The task: find the biaxial strain in the (0001) plane at which NbWSe2S2 (P3m1) has a strain normal to the plane of 0.54 %, give or take 0.10 %. Each trial is a PBE+D3(BJ) calculation run in VASP. Keep in mind that results can be obtained for -3, -1.5, +1.5 and +3 % only, so those are the settings we can check.

Our first try is at -3 %, and it comes out at 1.13 %. The value so far is too high. Since a crystal that is stretched in a plane usually gets thinner across it, the next setting should be -1.5 %. It gives 0.50 %. We are within the tolerance now, and the search stops.